We calculate the band gap of 12 crystals that contain scandium with PBE in ABINIT, one candidate at a time, until one comes within 0.100 eV of 2.967 eV.

Here is the formation energy for each candidate, as found in earlier calculations.

```
candidate          formation energy (eV/atom)
ScAl3N4 (P3m1)                         −1.404
ScZn2Au (Heusler)                      −0.459
YScAlGaN4 (P2/m)                       −0.994
ScInO3 (P6_3/mmc)                      −2.458
ScP (rock salt)                        −1.524
ScAl2GaN4 (Cm)                         −1.162
ScIn3O6 (R3)                           −1.981
Li2ScAsS4 (C2/m)                       −1.182
ScCo4Si (P-6m2)                        −0.339
ScAl2GaO6 (P-3m1)                      −2.791
YScGaN3 (P3m1)                         −1.131
Sc2AlGaIn2N6 (Pm)                      −0.659
```

Previous results for crystals that contain scandium show band gap mostly decreasing as formation energy increases, so the candidates are chosen with that in mind. To begin, we calculate Sc2AlGaIn2N6 and obtain 1.596 eV. Since we fell short, the next choice is ScAl3N4, with a lower formation energy of −1.404 eV/atom. Its result is 3.031 eV. This is the crystal we were looking for, and the search ends here.